Among 11 crystals of four elements, we look for one whose minimum direct gap is 1.6 eV, give or take 0.1 eV, using PBE in VASP 6.6.1 to calculate one candidate after another.

Earlier calculations supply one number per candidate, the formation energy:

```
candidate	formation energy (eV/atom)
BaCaZr2O6 (Imm2)	-3.27
CsScNb2O7 (P4/mmm)	-2.61
Sc3AlInN5 (R3m)	-1.25
Sr2HfTiO6 (P4/mcc)	-3.27
Y2InBN4 (Cm)	-0.72
La2LuYO6 (Cm)	-3.48
GaBSbP (R3m)	-0.04
Na3LiFe4Se8 (P1)	-0.57
SiGeSn2O8 (C2)	-1.76
Cs3BiSbCl9 (P3m1)	-1.50
KScCd2F8 (Cm)	-2.76
```

The search is guided by earlier results for crystals of four elements, in which a higher formation energy usually came with a smaller minimum direct gap.

Calculated first, La2LuYO6 yields a minimum direct gap of 4.1 eV.

The result lies above the target. We move to a crystal with a higher formation energy, Sc3AlInN5 (−1.25 eV/atom), and get 1.7 eV.

That is close enough to the target to end the search, after two runs, with this crystal.